### Finding the share of Si replaced by Sn at which SiO2 (Fd-3m) reaches a target band gap

Here the task is to tune the share of Si replaced by Sn until the band gap of SiO2 (Fd-3m) is 6.2 eV, within 0.2 eV. The runs are done with revPBE0 in VASP. For the geometry, we used structures that had already been relaxed with r2SCAN. Keep in mind that runs exist for 0, 25, 50, 75 and 100 % only.

The first run, at 75 %, gives 4.8 eV. This value is below the target. With only one point, the direction is not yet clear, so we try 50 % next and get 5.7 eV. A linear estimate based on the last two runs points to about 36 %. We take the nearest available setting, 25 %, which gives 6.3 eV. That is close enough to the target of 6.2 eV, and we stop after three runs.

Here are all of these runs together, in the order we carried them out.

```
share replaced (%)  band gap (eV)
75                            4.8
50                            5.7
25                            6.3
```